**Search among crystals that contain aluminium for a target band gap**

Among 10 crystals that contain aluminium, one with a band gap of 2.35 eV, within 0.09 eV, was sought. Each candidate was calculated in turn with r2SCAN in GPAW. Values of the formation energy were available from earlier calculations for all candidates. They are collected in the table below.

```
candidate           formation energy (eV/atom)
TiAlCoPt (Pmmm)                          -0.66
AlInB2Sb4 (P-4m2)                         0.26
AlGaIn2S6 (P1)                           -0.89
AlGa7P8 (P3m1)                           -0.53
Al4CuRu (I422)                           -0.32
AlGa3In2Sb5As (Cm)                       -0.25
AlAgSnTe4 (I-4)                          -0.33
Sc2AlB5N8 (Cm)                           -1.10
GaAlAs2 (P1)                             -0.54
MgAl2Se4 (spinel)                        -1.12
```

Among crystals that contain aluminium, a higher formation energy mostly went with a smaller band gap in earlier results, and the search made use of this.

First, AlGaIn2S6 was calculated, giving 1.97 eV.

This was too low, so a crystal with a lower formation energy came next: Sc2AlB5N8, with a formation energy of -1.10 eV/atom. It gave 2.38 eV.

The search ended here, since this crystal was the one being looked for.